The mean nearest-neighbour distance of Zn5TeSe2S2 (R3m) is to be brought to 2.4340 Å, within 0.0008 Å, by choosing the biaxial strain in the (10-10) plane. The calculations use VASP with PBE. Calculations can be done at 0, +0.8, +1.6 and +2.4 % and at no other setting.

The search begins at +2.4 %, with a result of 2.4447 Å. It is known that stretching a crystal usually moves its atoms apart. With the current value too high, the search continues at +0.8 %, which yields 2.4336 Å. This agrees with 2.4340 Å to within the tolerance, and the search is complete. To reach exactly 2.4340 Å, the setting would need to be about +0.858 %, as interpolation between runs shows.